Tuning the minimum direct gap of Ba2ScNbO6 (Amm2) by changing the biaxial strain in the (010) plane

In this example we wanted to know at which biaxial strain in the (010) plane the minimum direct gap of Ba2ScNbO6 (Amm2) reached 0.896 eV, within 0.030 eV. We answered this with WC calculations in SIESTA. All structures had been relaxed with PBEsol before we ran the calculations described here. We restricted ourselves to -4.5, -3, -1.5 and 0 %, because no calculations could be carried out at any other setting.

At 0 %, the first calculation gave 1.483 eV. We had started at one end of the range, and the result there was already too high. Because no setting lay further out on that side, the search could only continue in the other direction. The next run used -1.5 % and returned 1.254 eV. We drew a straight line through the last two results. It crossed the target at about -3.8 %, so we ran the nearest available setting, -4.5 %, and got 0.884 eV. That result fell within the tolerance of the target, and we ended the search after three runs.